The aim is to find the pressure at which Ga2O3 (R-3c) has a lattice parameter a of 5.0434 Å, to within 0.0020 Å. I use PBE in VASP. The settings I can compute are limited to 0, 1.5, 3 and 6 GPa.

I start at 0 GPa and obtain 5.0657 Å. Result so far: too high. It is known that pressure usually shortens the lattice parameters, which points to 3 GPa. That run gives 5.0437 Å. That is within the tolerance, so the search ends here.